At which biaxial strain in the (001) plane does the minimum direct gap of AlSb (zinc blende) reach 2.107 eV, within 0.010 eV? Calculations with G0W0@PBE in VASP answer this. The crystal structures used here were relaxed beforehand with PBEsol. Runs are possible only at -0.8, 0, +0.8 and +1.6 %.

At 0 %, the first calculation gives 2.357 eV. The result lies above the target. The direction is not yet known from a single run. A second run at +0.8 % gives 2.233 eV.

A linear estimate from the last two runs puts the target at about +1.61 %. The closest setting on offer is +1.6 %. It gives 2.112 eV. This is within the tolerance. The search ends.

The table lists each run described above, in order.

```
strain (%)  minimum direct gap (eV)
0                             2.357
0.8                           2.233
1.6                           2.112
```